Among 10 films that contain sulfur, we look for an electron affinity of 3.412 eV, to within 0.100 eV, running PBE0@PBE in GPAW 26.7.0 for one candidate after another. Geometries come from an earlier relaxation with PBEsol.

Earlier calculations give the band gap of each candidate:

\begin{tabular}{lrrr}
\hline
candidate & crystal structure & film & band gap (eV) \\
\hline
Ge3TeSeS(11-20) & P3m1 & 5.9 Å & 1.59 \\
MgS(10-10) & P6\_3mc & 10.4 Å & 4.25 \\
BaS(110) & rock salt & 9.1 Å & 3.85 \\
Al2S3(0001) & R-3c & 10.9 Å & 2.94 \\
Cd4Se3S(10-10) & – & 15 Å, S at the surface & 2.57 \\
Pb2SeS(110) & P2/m & 11.0 Å & 1.87 \\
In2S3(0001) & R-3c & 11.7 Å & 2.38 \\
Sr2SO(11-20) & R-3m & 7.8 Å & 3.96 \\
Cd2SeS(11-20) & P3m1 & 6.3 Å & 3.47 \\
HfSO(001) & P2\_13 & 5.6 Å & 4.46 \\
\hline
\end{tabular}

Guiding the choice is a trend from earlier results for films that contain sulfur: those with a larger band gap mostly have a smaller electron affinity. The first candidate is Al2S3(0001), and its electron affinity comes out as 5.071 eV. Above target, so the search moves to a larger band gap: MgS(10-10) at 4.25 eV gives 2.971 eV. Linear estimate: a band gap near 3.97 eV. The closest remaining candidate is Sr2SO(11-20) at 3.96 eV, which yields 1.355 eV. Contrary to the rule of thumb, Sr2SO(11-20) takes the result away from the target, showing that band gap is not the whole story. Searching continues. Since the result falls short of the target, Cd2SeS(11-20) follows, with a smaller band gap of 3.47 eV, and yields 3.455 eV. That matches the target of 3.412 eV, so this is the crystal the search was looking for. Total: four runs.